We calculate the formation energy of 9 crystals that contain aluminium one by one with SCAN in VASP until one reaches −2.166 eV/atom within 0.100 eV/atom. The candidates and their volumes per atom, known from earlier calculations, appear in the table.

```
candidate	structure	volume per atom (Å³)
AlGaInSb3	P3m1	30.9
CaZrAl2O6	P4/mmm	9.7
MgZrAl2O6	P4/mmm	9.4
KAlSiO4	P6_3	14.3
AlGa2In3P6	P31m	22.8
SrZrAl2O6	P4/mmm	10.0
Al6Sb3As2P	P31m	25.5
Al2Co	antifluorite	14.5
Al2SnPbO6	P4/mmm	10.2
```

Earlier results for crystals that contain aluminium show that those with a larger volume per atom mostly have a higher formation energy, and this guides the choice.

For SrZrAl2O6, the first candidate, we get −3.332 eV/atom. The last value lies below the target, so the next candidate needs a larger volume per atom. We choose Al2Co (14.5 Å³), which gives −0.283 eV/atom. By linear estimate from the last two results, the target lies near a volume per atom of 11.7 Å³. The closest remaining candidate, Al2SnPbO6 at 10.2 Å³, gives −2.126 eV/atom. This is the crystal in question, and the search ends after three runs.